## Crystals that contain sulfur: looking for a chosen band gap

Which of 13 crystals that contain sulfur has a band gap of 4.533 eV, within 0.100 eV? We calculate the band gap one candidate at a time with HSE06 in VASP.

For every candidate, the mean atomic mass is known in advance. Here they are:

| candidate | structure | mean atomic mass (u) |
|---|---|---|
| MgS | P6_3mc | 28.18 |
| In2TeS4 | I4/m | 69.35 |
| RbLiS | P4/nmm | 41.49 |
| AlCuS2 | R-3m | 38.66 |
| ZnHgSeS | P3m1 | 94.25 |
| BaTiS3 | P4mm | 56.28 |
| AuIrS2 | R-3m | 113.33 |
| ScCdPS | R3m | 55.10 |
| Hg3Se2S | P3m1 | 131.96 |
| SnSO | Imma | 55.59 |
| Zr2HfTiS6O2 | C2 | 52.76 |
| InAuS2 | R-3m | 93.98 |
| ScAg2AsS4 | P2/m | 57.98 |

Earlier results for crystals that contain sulfur show that those with a higher mean atomic mass mostly have a smaller band gap, which helps choose where to look next.

1. The search begins with RbLiS. Its band gap is 3.848 eV.
2. Below the target. MgS has a lower mean atomic mass, 28.18 u, and gives 4.547 eV.

This crystal meets the requirement, which finishes the search after two runs.